The aim is to find the share of Zr replaced by Hf that brings the mean nearest-neighbour distance of ZrN (rock salt) to 2.306 Å, within 0.002 Å. We answer this with SevenNet-l3i5 in SevenNet 0.13.0. The available settings are limited to 0, 25, 50, 75 and 100 %.

A first run at 75 % gives a value of 2.277 Å. Since one run alone does not reveal the direction and the value is too low, we try 100 % next and obtain 2.269 Å. Since the previous step goes in the wrong direction, we try 50 % on the other side, which yields 2.286 Å. We extend the step to 25 %, since the last change is in the right direction but insufficient. The result is 2.297 Å. From a straight line through the two most recent runs, the target lies at roughly 5 %. At 0 %, the closest available setting, we find 2.307 Å. This lies within the tolerance of the target, and the search ends here.